The task: find, among 16 crystals of 5 elements, a crystal whose band gap equals 0.5 eV to within 0.1 eV. PBE calculations in VASP handle one candidate at a time. For each candidate, the table gives the mean nearest-neighbour distance known from earlier calculations.

```
candidate              mean nearest-neighbour distance (Å)
GeSnSb2Te4Se (Cm)                                     2.86
NaLiTiCu2Se4 (P-42m)                                  2.50
Al4Co2NiCuRu4 (C2/m)                                  2.51
Ba3SrTa2In2O12 (I4mm)                                 2.19
SiGeSnPbO8 (P2)                                       1.91
Bi2Sb2PClO4 (Cm)                                      2.31
YMn6SiGe2Sn3 (P-6m2)                                  2.62
ScAl3Ga2B2N8 (Cm)                                     1.74
MgHfTiPbO6 (R3m)                                      2.01
SrHfTiPbO6 (Pmmm)                                     2.16
Li2Al2Si3GeO12 (P1)                                   1.71
NaTa2Ag3Sb2O12 (R3)                                   2.08
AlGa3In2AsP5 (P1)                                     2.43
Al8In2Sb2As3P5 (Cm)                                   2.45
CaTi2PbSeO5 (Amm2)                                    2.04
Sc3ZrHf2FeTe2 (Amm2)                                  2.81
```

To choose candidates, we use a trend from earlier results: among crystals of 5 elements, a larger mean nearest-neighbour distance mostly comes with a smaller band gap. The first candidate is ScAl3Ga2B2N8, and its band gap comes out as 3.1 eV. The value lies above the target, so the next candidate has a larger mean nearest-neighbour distance: AlGa3In2AsP5 at 2.43 Å, giving 1.1 eV. Fitting a straight line to the last two results places the target at a mean nearest-neighbour distance of about 2.64 Å. YMn6SiGe2Sn3, at 2.62 Å, is the closest of those left, and its result is 0.0 eV. A straight line through the last two results places the target at a mean nearest-neighbour distance of about 2.53 Å. Among the remaining candidates, Al4Co2NiCuRu4 comes nearest, with 2.51 Å, and gives 0.0 eV. The result falls short of the target. Next comes Al8In2Sb2As3P5, whose mean nearest-neighbour distance is smaller at 2.45 Å, and it yields 0.5 eV. With this the target 0.5 eV is reached, and this crystal is our answer. The search uses five runs.